## Adjustment of strain along [001] under uniaxial stress to obtain a given volume per atom in YC2 (I4/mmm)

This section determines the strain along [001] under uniaxial stress at which the volume per atom of YC2 (I4/mmm) reaches 13.70 Å³, within 0.02 Å³. The question is answered by calculations with r2SCAN in the unnamed plane-wave code. Calculations can be performed only at the following settings: -3, -2, -1 and 0 %.

An initial calculation at -3 % yields 13.58 Å³.

The result so far is too low. The relation that stretching a crystal usually gives it more volume determines the side on which the search continues, and the calculation at -1 % yields 13.82 Å³.

A straight line fitted to the last two values meets the target at approximately -2.0 %. The run at -2 %, the setting closest to this estimate, returns 13.70 Å³.

This value lies within the tolerance, and the search concludes.